For BaTiO3 (R3m), the question is which share of Ba replaced by Pb brings the lattice parameter a to 5.75 Å, within 0.01 Å. This is answered by calculations with PBE in VASP. Runs are limited to 0, 33.3, 66.7 and 100 %, and no intermediate settings are available.

The initial calculation at 33.3 % yields 5.71 Å. This is too low, and a single run does not show which way to go, so a second run is made at 66.7 %. It gives 5.68 Å. The direction was wrong, so the search continues on the other side, at 0 %. It yields 5.75 Å. This lies within the tolerance, and the search is complete after three runs in total.